The aim is an electron affinity of 0.793 eV for C (diamond), with a tolerance of 0.005 eV. The required thickness of a hydrogen-capped film with (110) faces is located by a series of HSE06@PBE calculations in GPAW. The crystal structures had previously been relaxed with r2SCAN. The settings considered here are restricted to 3.8, 5, 6.3 and 7.5 Å.

Starting at 5 Å, the calculation gives 0.888 eV. The value is too high. To determine which way the setting should be changed, a further run is performed at 6.3 Å, which gives 0.847 eV.

Since the target was approached but not reached, the setting is moved further, to 7.5 Å, resulting in 0.792 eV. The required setting is 7.5 Å, for which 0.792 eV is found.